## RePbSe2S2 (P3m1): setting lattice parameter a by pressure

RePbSe2S2 (P3m1): the pressure that gives a lattice parameter a of 3.530 Å within 0.007 Å is sought. Each run uses rev-vdW-DF2 in VASP. We can compute at 0, 1.5, 3 and 6 GPa, and at no setting in between.

At 0 GPa the result is 3.671 Å. As pressure usually shortens the lattice parameters, a value that is too high calls for a step toward 3 GPa. That run gives 3.599 Å.

The last two runs put the target at about 5.9 GPa on a straight line. The closest setting, 6 GPa, gives 3.532 Å. Close enough to the target of 3.530 Å. Search finished.